Calculations with PBE, carried out in VASP, were used to determine the biaxial strain in the (001) plane at which the strain normal to the plane of Ba2TiSnO6 (Fm-3m) equals -1.2 % within 0.1 %. The search is restricted to the computed settings, namely -2, -1, +1 and +2 %.

Starting at -2 %, the value obtained is 1.5 %. As a crystal that is stretched in a plane usually gets thinner across it, and the value obtained so far was too high, the search continued with +1 %. The result was -0.7 %. A linear estimate from the last two results places the target near +1.7 %. The closest setting, +2 %, gives -1.3 %. This is within the tolerance, and the search ends here.

The following table gives all runs described above, in the order in which they were made.

```json
[
  {"strain (%)": -2, "normal strain (%)": 1.5},
  {"strain (%)": 1, "normal strain (%)": -0.7},
  {"strain (%)": 2, "normal strain (%)": -1.3}
]
```